Calculations with SevenNet 0.13.0 at the SevenNet-0 level are employed to determine the strain along [010] under uniaxial stress at which the mean nearest-neighbour distance of TaNbO4 (Pmmm) equals 2.0238 Å within 0.0010 Å. In practice this question can only be addressed at -2.4, -1.2, 0, +1.2 and +2.4 %, since these are the only settings at which runs are possible.

At −2.4 %, the initial calculation yields 2.0137 Å. The result so far was too low, and since stretching a crystal usually moves its atoms apart, the next run used −1.2 %, which gave 2.0184 Å.

The last two results, joined by a straight line, point to a setting of about +0.2 %. The nearest one, 0 %, gives 2.0239 Å. The result is therefore close enough to the target, and the search concluded after three runs.